The question is at which strain along [010] under uniaxial stress the transverse strain of Sc3AlO6 (Cm) reaches 0.20 %, within 0.03 %. Calculations with PET-OMAD-S in UPET 0.3.1 answer it. Runs can be carried out at -1.6, -0.8, +0.8 and +1.6 % and at no other settings.

At -1.6 %, the first run gives 0.36 %. At this point the value is too high. The relevant fact is that a crystal that is stretched in one direction usually shrinks across it. This points to +0.8 % as the next setting. The run gives -0.17 %. The last two runs define a straight line. That line meets the target at about -0.88 %. The next run is at the nearest available setting, -0.8 %, and gives 0.18 %. The result falls inside the tolerance. The search is complete.